At which strain along [010] under uniaxial stress does the uniaxial stress of MgH2SeO5 (C2/c) come to 1.01 GPa, within 0.20 GPa? The search answers this with PBE calculations in VASP. Calculations are available only at -3, -1.5, +1.5 and +3 %.

The search starts at -3 %. The result is -1.69 GPa.

A result that is too low calls for a change of setting. The change is chosen because more stretching needs more tensile stress. +1.5 % is taken next. It yields 0.88 GPa.

The result matches the target of 1.01 GPa within the tolerance. No further run is needed.